The task is to find the strain along [0001] under uniaxial stress that brings the volume per atom of Si7GeC8 (P3m1) to 10.401 Å³, within 0.010 Å³. Each run uses r2SCAN+rVV10 in VASP. Only the settings -1, 0, +1 and +2 % are available for this search.

At 0 %, the first calculation gives 10.489 Å³. So far the result is too high, and stretching a crystal usually gives it more volume. The next run therefore uses -1 % and yields 10.402 Å³. This result is close enough to 10.401 Å³, and the search ends after two runs.